## A search of crystals that contain arsenic for a target transverse speed of sound

The task is to find, among 14 crystals that contain arsenic, a crystal whose transverse speed of sound is 2.16 km/s, allowing a deviation of 0.04 km/s. We calculate the candidates one after another with PBEsol in the unnamed plane-wave code.

The following table lists the known mean atomic mass of each crystal.

```
candidate,structure,mean atomic mass (u)
In5Sb2As3,Imm2,104.24
AlIn4As2P3,R3m,72.90
In4AsP3,P3m1,78.39
In5As4P,Imm2,90.48
Ga4SbAs2P,P-42m,72.68
Al2In4SbAs4P,P1,80.47
NaMgAs,P4/nmm,40.74
GaIn3SbAs3,Amm2,95.09
LaFe2As2,I4/mmm,80.09
Zn3In3As2PTe3,Cm,92.02
Nb2AsP,P-6m2,72.93
Ga6SbAsP4,Cm,61.58
Al2InAsP2,Cm,50.94
TaWMoAs3,P3m1,114.25
```

For crystals that contain arsenic, earlier results suggest a simple rule: where the mean atomic mass is higher, the transverse speed of sound is mostly lower. We let this rule guide the search.

1. For the first run we choose In5Sb2As3, and obtain 2.05 km/s.
2. Since the value is too low, the next candidate should have a lower mean atomic mass. We take GaIn3SbAs3 (95.09 u) and find 2.15 km/s.

With this result we have found the crystal we were looking for, and no further candidates need to be examined.